Finding the pressure at which La2AlFeO6 (P4/mmm) reaches a target lattice parameter a

Finding the pressure at which the lattice parameter a of La2AlFeO6 (P4/mmm) is 3.85 Å, within 0.01 Å, took several CHGNet 0.3.0 calculations in the chgnet package, which I describe below. Bear in mind that the calculations can be set up at 0, 5, 10 and 20 GPa and at no other settings.

I started at 10 GPa and got 3.82 Å. Since the value was too low and pressure usually shortens the lattice parameters, the sensible next step was 5 GPa. It gave 3.85 Å. Since this lies within the tolerance, the search was complete after two runs.